The question is which biaxial strain in the (001) plane brings the strain normal to the plane of CsCaI2Br (Pmmm) to −1.205 %, within 0.100 %. Calculations with PBEsol in VASP answer it. Runs are possible only at -2, -1, +1 and +2 %.

The first run, at −2 %, gives 1.318 %.

So far the result is too high. Since a crystal that is stretched in a plane usually gets thinner across it, the next setting is +1 %. It gave −0.607 %.

The linear estimate from the last two runs is about +1.9 %. The closest setting on offer is +2 %. The result is −1.182 %.

This matches the target within the tolerance. The search ends here.